Which of the crystals of space group R-3m that contain sulfur reaches the wanted mean nearest-neighbour distance

The aim here is to find which of 11 crystals of space group R-3m that contain sulfur has a mean nearest-neighbour distance of 2.9620 Å within 0.0300 Å, calculating the mean nearest-neighbour distance with PBEsol in Quantum ESPRESSO for one candidate at a time.

The mean atomic mass, already known for each candidate, is listed in the following table.

\begin{tabular}{lr}
\hline
candidate & mean atomic mass (u) \\
\hline
Cs2CdS2O6 & 49 \\
CsInS2 & 78 \\
CrAuS2 & 78 \\
Sr2TeS & 84 \\
Ba2TeS & 109 \\
InTlS2 & 96 \\
LiSbS2 & 48 \\
Mg2TeS & 52 \\
Ca2TeS & 60 \\
Pb5Te2S3 & 139 \\
Hg2SeS & 128 \\
\hline
\end{tabular}

The choice of candidates was guided by a trend seen earlier for crystals of space group R-3m that contain sulfur: where the mean atomic mass is higher, the mean nearest-neighbour distance is mostly larger as well.

1. Starting with Cs2CdS2O6, the calculation yields 1.8990 Å.
2. Being too low, the result leads to Pb5Te2S3, a candidate with a higher mean atomic mass of 139 u. Its calculation gives 3.0317 Å.
3. The two most recent results, joined by a straight line, point to a mean atomic mass near 133 u, and Hg2SeS, with 128 u the closest of those left, gives 2.7661 Å.

After three runs, the search closes without finding the crystal. The rule that guided it, applied to the values obtained, calls for a mean atomic mass from 128 u to 139 u, but no remaining candidate has a mean atomic mass in that range. The closest value came from Pb5Te2S3, which gave 3.0317 Å.